ScNbO4 (P2/c): vary biaxial strain in the (001) plane until the density is 4.63 g/cm³ (tolerance 0.01 g/cm³). Calculated with r2SCAN-L using VASP. Runs are available only at 0, +1, +2 and +3 %.

Run 1, at +2 %: 4.67 g/cm³.

Value so far is too high. Since stretching a crystal usually lowers its density, the next setting is +3 %, which gives 4.62 g/cm³.

The result is close enough to 4.63 g/cm³. Search ends.